## A search over share of N replaced by O for a given lattice parameter c in AlN (wurtzite)

The aim here is a lattice parameter c of 4.983 Å for AlN (wurtzite), accurate to 0.003 Å, and the setting to vary is the share of N replaced by O. All runs use r2SCAN in the unnamed code. It is worth stating the constraint explicitly: the only settings available for runs are 0, 2.78, 4.17 and 6.25 %.

The first run, at 4.17 %, gives 5.001 Å.

We are too high, but one run does not show which direction lowers the value. A second run at 2.78 % gives 4.993 Å.

From a linear estimate based on the last two runs, the target should lie near 1.0 %. The run at 0 %, as close as the settings allow, gives 4.978 Å.

So the search stops short. The results for 0 % and 2.78 %, which are adjacent settings, bracket the target of 4.983 Å, but neither is close enough. Of the two, 0 % comes nearer, at 4.978 Å. Drawing a straight line between them, the target would be reached at about 0.9 %.